The aim here is to find the biaxial strain in the (100) plane at which RuWO4 (Cmmm) attains a mean nearest-neighbour distance of 1.928 Å, to within 0.002 Å. The mean nearest-neighbour distance is computed with PBEsol in SIESTA 5.4.2. No settings other than -2.25, -1.5, -0.75 and 0 % were considered in the runs.

We begin at 0 %, where the calculation yields 1.959 Å. The current value is too high, and the physics offers a clear guide here: stretching a crystal usually moves its atoms apart. Following this, the search turns to -0.75 %, where the value is 1.949 Å. A straight line through the last two runs reaches the target at about -2.33 %. The nearest available setting is -2.25 %, which gives 1.929 Å. With the result now inside the tolerance, the search ends. It required three runs in all.